Which of 10 crystals of four elements has a volume per atom of 34.044 Å³, within 0.600 Å³? The volume per atom is calculated with PBEsol in VASP for one candidate at a time. Candidates, with mean atomic mass as already known:

| candidate | structure | mean atomic mass (u) |
|---|---|---|
| Mg2GaCuTe4 | I-42m | 86.53 |
| MgZrAl4N6 | Cm | 25.62 |
| SrCa2PN | P4/mmm | 42.55 |
| MgCd2HgTe4 | Pm | 120.01 |
| Rb2KNaS6 | Cm | 42.54 |
| Zn5TeSe2S2 | I4mm | 67.66 |
| SrTiBi2O6 | R32 | 64.94 |
| Ta2Nb2Si3Ge | Pm | 88.07 |
| SiSn3Se4S4 | P1 | 69.03 |
| GeSb2Te2Se2 | Imm2 | 104.18 |

For crystals of four elements, earlier results indicate that mean atomic masses and volumes per atom mostly rise together. Candidates are chosen accordingly.

The search begins with SrTiBi2O6, which gives 16.118 Å³.

Below target. MgCd2HgTe4, whose mean atomic mass is higher at 120.01 u, gives 34.096 Å³.

This crystal matches the target of 34.044 Å³. The search ends after two runs.